This search covers 14 crystals of space group P-3m1. The target is a maximum zone-centre phonon frequency without LO shift of 368.6 cm⁻¹, within 4.0 cm⁻¹. We run PBE+D3(BJ) in the unnamed plane-wave code for one candidate at a time.

Each candidate has a known mean atomic mass. You find it in the following table.

```
candidate  mean atomic mass (u)
PtP2                       85.7
Re2Se3S                   106.9
Sc2SeS2                    46.6
Ga2SeS                     62.6
Al2SeS                     41.2
Sn3Se2S4                   71.4
HfSeS                      96.5
GeSeS                      61.2
Pt2SnS6                    77.9
GaInSe2                    85.6
Bi3Te2S                   152.4
SnSeS                      76.6
In2SeS                     85.2
HfTiSe4                    90.4
```

For crystals of space group P-3m1, earlier results show that a higher mean atomic mass mostly goes with a lower maximum zone-centre phonon frequency without LO shift. We use this to pick the next candidate.

1. First we calculate Pt2SnS6. Its maximum zone-centre phonon frequency without LO shift is 352.4 cm⁻¹.
2. The result is too low, so we go to a lower mean atomic mass. The next candidate is Sn3Se2S4 (mean atomic mass 71.4 u). We get 337.6 cm⁻¹.
3. The rule of thumb fails for Sn3Se2S4. Its result moved away from the target. So the mean atomic mass alone does not decide it. We go on. To raise the result, the next candidate is Ga2SeS, whose mean atomic mass of 62.6 u is lower. It gives 334.5 cm⁻¹.
4. Ga2SeS gives a result further from the target. This contradicts the rule of thumb. Other things besides the mean atomic mass matter. We keep searching. We fell short, so next comes Sc2SeS2, whose mean atomic mass of 46.6 u is lower. Its result is 367.7 cm⁻¹.

This value is close enough to 368.6 cm⁻¹. We have found our crystal.